Which of 13 crystals that contain tantalum has a minimum direct gap of 5.060 eV, within 0.100 eV? We calculated the minimum direct gap for one candidate at a time with mTASK in VASP. Before the calculations, the structures were relaxed using r2SCAN. Known values of the mean atomic mass for the candidates are as follows.

```
candidate          mean atomic mass (u)
NaTaO2 (P6_3/mmc)                    59
LiTa2AgS6 (R3)                       67
Ba2TaAlO6 (Fm-3m)                    58
Ca2TaAlO6 (Fm-3m)                    38
LiTa2AgO6 (R3)                       57
Ba2TaBiO6 (R-3)                      76
KTaO2 (P6_3/mmc)                     63
Ta3NbO10 (P1)                        57
LiTa2AgSe6 (R3)                      95
Li2TaBiO6 (R3)                       50
LiTaO2 (P6_3/mmc)                    55
Sr2TaAlO6 (Fm-3m)                    48
Mg2TaAlO6 (Fm-3m)                    35
```

Going by earlier results for crystals that contain tantalum, candidates with a higher mean atomic mass should mostly have a smaller minimum direct gap, so the choice is made on that basis.

1. The first candidate is Sr2TaAlO6, with a minimum direct gap of 4.921 eV.
2. Too low. A lower mean atomic mass should help, so Ca2TaAlO6 (38 u) comes next, giving 4.928 eV.
3. That is too low, so next is a crystal with a lower mean atomic mass: Mg2TaAlO6, at 35 u. It gives 5.034 eV.

That identifies the crystal sought, and no further candidates are needed.